Maximum zone-centre phonon frequency without LO shift across crystals of space group R3m: search for a target value

This search goes through 10 crystals of space group R3m, calculating the maximum zone-centre phonon frequency without LO shift of each in turn with PET-OMat-S in UPET 0.3.1, until one reaches 111 cm⁻¹ within 20 cm⁻¹.

Known values of mean atomic mass for the candidates are as follows.

```
candidate   mean atomic mass (u)
Y2ZnP2Br2                   66.4
In2Au2SnSb                 144.0
Si7C                        26.1
Cd5TeSe2S2                  91.2
Ga2Cu2Pt                    92.3
RuPbP2                      92.6
HfWSiC                     100.6
Zn4SnTeSe4                  82.4
ZnAl4As4Se                  55.2
GaIn3As4                    89.2
```

For crystals of space group R3m, a higher mean atomic mass has mostly gone with a lower maximum zone-centre phonon frequency without LO shift in earlier results. The choice is guided by that.

1. Starting with Y2ZnP2Br2 gives 371 cm⁻¹.
2. Too high. Turning to a higher mean atomic mass, the next candidate is HfWSiC (100.6 u), which gives 643 cm⁻¹.
3. This time the rule fails: HfWSiC moves away from the target, so more than mean atomic mass is at play. The search proceeds. With the value too high, In2Au2SnSb is tried next for its higher mean atomic mass of 144.0 u. Result: 113 cm⁻¹.

In2Au2SnSb meets the target of 111 cm⁻¹ with 113 cm⁻¹, after three runs.